The question is at which pressure the lattice parameter a of Ti6GaBSb (P-6) reaches 6.99 Å, within 0.01 Å. Calculations with SevenNet-0 in SevenNet answer it. The calculations cover only the settings 0, 4, 8, 12 and 16 GPa.

Starting at 16 GPa, the value is 6.80 Å. The result so far is too low. Since pressure usually shortens the lattice parameters, the next setting is 12 GPa. It gives 6.85 Å. A straight line through the last two points crosses the target at about 0.8 GPa. The run at 0 GPa, the nearest setting, gives 7.01 Å. Since the target lies between the values at 0 GPa and 12 GPa, the next run is at 8 GPa. This gives 6.90 Å. The target lies between the results at 0 GPa and 8 GPa. So the next run is at 4 GPa, between the two. It gives 6.95 Å. No setting meets the target of 6.99 Å. It lies between the results for 0 GPa and 4 GPa, which are neighbours. Both miss the tolerance. The nearest result is 7.01 Å, from 0 GPa. Linear interpolation puts the target at about 1.3 GPa.